The task is to find, among 15 crystals with the cubic perovskite structure, one with a band gap of 9.1 eV, within 0.2 eV. Candidates are calculated one after another with PBE0@PBE in GPAW 26.7.0. All calculations start from structures previously relaxed with PBEsol.

For all candidates, the mean atomic mass is known in advance:

```
candidate,mean atomic mass (u)
BaLiCl3,50.1
KTaO3,53.6
LiNbO3,29.6
CaSnO3,41.4
SrZrO3,45.4
SrHfO3,62.8
HfSnO3,69.0
SrSnO3,50.9
BaLiF3,40.3
CsPbBr3,116.0
NaNbO3,32.8
CsCdF3,60.5
NaMgF3,20.9
KZnF3,32.3
SnPbO3,74.8
```

Earlier results for crystals with the cubic perovskite structure show that those with a higher mean atomic mass mostly have a smaller band gap, and we use this to guide the choice.

1. Starting with NaNbO3, we obtain 4.2 eV.
2. Because the last result is too low, the next choice is NaMgF3, a crystal with a lower mean atomic mass (20.9 u). It gives 9.1 eV.

This crystal meets the target within the tolerance, and no further candidates need to be checked.